# Which of the crystals that contain magnesium comes closest to the wanted density

This search runs through 11 crystals that contain magnesium to find a density of 5.2 g/cm³, allowing 0.1 g/cm³. Calculations with PBEsol in VASP are done for one crystal at a time.

The table gives the known mean atomic mass for every candidate.

| candidate | structure | mean atomic mass (u) |
|---|---|---|
| Mg3Zn2Se2S3 | Cm | 46 |
| MgHgTe2 | Fd-3m | 120 |
| Mg3Zn3TeSe5 | P31m | 66 |
| Mg6AsP2Br3 | R32 | 44 |
| MgCd5O6 | P31m | 57 |
| Mg7Cd | P-6m2 | 35 |
| MgAl4CdO8 | F-43m | 27 |
| MgZn3Te4 | Pm | 91 |
| MgCuNF | P3m1 | 30 |
| MgZn | Amm2 | 45 |
| CsMgBr3 | P6_3/mmc | 79 |

For crystals that contain magnesium, earlier results indicate that the density is mostly higher where the mean atomic mass is higher. This serves as a guide. Mg7Cd is calculated first and gives a density of 2.7 g/cm³. A value below the target calls for a higher mean atomic mass. The choice is MgZn3Te4, whose mean atomic mass is 91 u, and its result is 5.2 g/cm³. The target was 5.2 g/cm³. This crystal meets it within the tolerance, so the search stops here.